### Identification of a crystal with a specified mean nearest-neighbour distance among crystals that contain germanium

This record covers a search among 14 crystals that contain germanium for a mean nearest-neighbour distance of 2.59 Å within 0.03 Å. The mean nearest-neighbour distance of each candidate was calculated individually, using PET-OMAD-S in UPET 0.3.1.

The candidates and their known mean atomic mass were as follows.

| candidate | structure | mean atomic mass (u) |
|---|---|---|
| SiGe11 | Cm | 69 |
| Si5Ge6Pb | C2 | 65 |
| Ti3NbSi2Ge2 | Pmm2 | 55 |
| SiGe4Sn8Pb3 | P3m1 | 118 |
| BaGe2Pb | C2/m | 122 |
| GeSnN2 | Ima2 | 55 |
| NbW2Si3Ge3 | I4mm | 85 |
| TiNiSiGe | Pmn2_1 | 52 |
| GeSn2Te2Se2 | C2/m | 103 |
| W2Ge | I4/mmm | 147 |
| SiGe2PbN4 | I-4 | 55 |
| SiGe2Pb | I-42d | 95 |
| MoSiGe | Pmc2_1 | 66 |
| Si5Ge | I-4m2 | 36 |

For crystals that contain germanium, earlier results indicated that the mean nearest-neighbour distance was mostly larger where the mean atomic mass was higher. The search made use of this. The search started with BaGe2Pb, which gave 2.98 Å. Too high. The next candidate, NbW2Si3Ge3, had a lower mean atomic mass (85 u) and gave 2.65 Å. A straight line through the last two results put the target at a mean atomic mass of about 78 u. Of the remaining candidates, SiGe11 came nearest (69 u) and gave 2.44 Å. Result: no crystal found. The rule used for the search, together with the results obtained, indicated a mean atomic mass between 69 u and 85 u. None of the candidates not yet tried lay within those limits. The closest was NbW2Si3Ge3, at 2.65 Å. In total, three runs were made.